At what strain along [0001] under uniaxial stress does the uniaxial stress of NaS (P6_3/mmc) come to -0.115 GPa, within 0.010 GPa? This is settled by calculations with CHGNet 0.3.0 in the chgnet package. No settings other than -1, -0.5, +0.5 and +1 % were accessible to the calculations.

At -0.5 %, the first run yields -0.066 GPa. The result is too high, and because more stretching needs more tensile stress, the search moves to -1 %, where the value is -0.121 GPa. With this value inside the tolerance, no further runs are needed.